### Locating the pressure at which Ga3InO6 (Cm) attains a prescribed lattice parameter a

Calculations with PBE in Quantum ESPRESSO 7.5 are used to determine the pressure at which Ga3InO6 (Cm) attains a lattice parameter a of 12.674 Å, to within 0.020 Å. It should be kept in mind that the available settings are restricted to 0, 2.5, 5 and 7.5 GPa, and no calculation can be performed between or beyond them.

The search opens with a run at 0 GPa, which gives 12.783 Å.

It is known that pressure usually shortens the lattice parameters. With the current value too high, this fixes the side on which the search must continue, and the run with 2.5 GPa returned 12.675 Å. The result falls within the tolerance of the target, and the search is complete after two runs.